This search finds the strain along [0001] under uniaxial stress that gives Zn3GaInO6 (R3m) a minimum direct gap of 0.82 eV, within 0.01 eV. Each run is a PBE+D3(BJ) calculation in CP2K 2026.2. The crystal structures were relaxed beforehand with PBE. The accessible settings are limited to -3, -1.5, 0, +1.5 and +3 %.

The search starts at 0 %, which gives 0.94 eV.

One run cannot show the direction for a value above the target. A run at -1.5 % is added and gives 0.99 eV.

A straight line through the two latest results meets the target near +3.6 %, so the next run uses +3 % and gives 0.82 eV.

This is within the tolerance, so the search ends.